## Which of the crystals that contain germanium has the wanted minimum direct gap

The question: which of 10 crystals that contain germanium has a minimum direct gap of 2.28 eV, within 0.09 eV? The minimum direct gap is calculated with r2SCAN in VASP, for one candidate at a time. Structural relaxation was done first, with PBE, not with the method used for the values here. The mean atomic mass of each candidate is known in advance. Here it is.

```json
[
  {"candidate": "SiGe2SnO8", "structure": "P3", "mean atomic mass (u)": 35.0},
  {"candidate": "Li2WGeO6", "structure": "R-3", "mean atomic mass (u)": 36.6},
  {"candidate": "GeO2", "structure": "rutile", "mean atomic mass (u)": 34.9},
  {"candidate": "SrMoGeO6", "structure": "P312", "mean atomic mass (u)": 39.1},
  {"candidate": "Mg2GeSnN4", "structure": "Pc", "mean atomic mass (u)": 37.0},
  {"candidate": "Ti2GeO6", "structure": "C222", "mean atomic mass (u)": 29.4},
  {"candidate": "SiGe2Sn3C6", "structure": "Cm", "mean atomic mass (u)": 50.1},
  {"candidate": "SiGeO4", "structure": "P6_3", "mean atomic mass (u)": 27.5},
  {"candidate": "Si2GeSnO8", "structure": "Pmmm", "mean atomic mass (u)": 31.3},
  {"candidate": "Si5Ge7", "structure": "P3m1", "mean atomic mass (u)": 54.1}
]
```

Among crystals that contain germanium, a higher mean atomic mass mostly goes with a smaller minimum direct gap. We use this to choose the next candidate.

Our first choice is SiGeO4. The calculation gives 4.92 eV. That is too high. So we pick a crystal with a higher mean atomic mass: SrMoGeO6, whose mean atomic mass is 39.1 u. It gives 2.32 eV. The search ends here. This crystal is the one.